The task is to find the biaxial strain in the (100) plane at which SiO2 (Ima2) has a volume per atom of 17.801 Å³. A deviation of 0.030 Å³ is allowed. Each run is a calculation with PBEsol, done in VASP. The runs can be done at -2.25, -1.5, -0.75 and 0 %. No other settings are possible.

First, a run at 0 %. This gives 18.211 Å³.

We have a value that is too high. It is known that stretching a crystal usually gives it more volume. This points to -0.75 % as the next setting. That run gives 18.070 Å³.

By a linear estimate, the target is reached at about -2.18 %. We take -2.25 %, the nearest setting. The run gives 17.738 Å³.

The results at -2.25 % and -0.75 % lie on either side of the target. We try -1.5 %, which lies between them. The result is 17.910 Å³.

The search ends without a match. The results for -2.25 % and -1.5 % lie on either side of 17.801 Å³. Both miss the tolerance. We report -2.25 %, which comes closest with 17.738 Å³. Drawing a straight line between the two results gives about -1.98 % for the target.